## Selecting among crystals of space group R3 by Debye temperature

Among 8 crystals of space group R3, we seek one whose Debye temperature is 621.7 K within 10.0 K, calculating candidates one by one with MACE-MPA-0 in MACE 0.3.16.

For each candidate, the mean nearest-neighbour distance is known from earlier calculations and appears in the following table.

```
candidate	mean nearest-neighbour distance (Å)
KNaSb2O6	2.1089
Cu4SiGeSn2O12	1.9321
Ag6AsPO6	1.9732
TaNbAg2O6	2.0370
Mg2SiGeO6	1.8667
K2BiSbO6	2.1677
Ti2AlCuO6	1.9135
Zn2GePbO6	1.9828
```

Among crystals of space group R3, a larger mean nearest-neighbour distance mostly goes with a lower Debye temperature, according to earlier results. The search uses this trend to pick the next candidate.

1. Ag6AsPO6 comes first and gives 212.5 K.
2. This is too low, so a crystal with a smaller mean nearest-neighbour distance is next: Mg2SiGeO6, with 1.8667 Å. It gives 775.0 K.
3. From a linear estimate, the target should correspond to a mean nearest-neighbour distance of about 1.8957 Å. Next is Ti2AlCuO6, whose mean nearest-neighbour distance of 1.9135 Å is nearest to that, giving 620.6 K.

This is the crystal sought, and the search ends.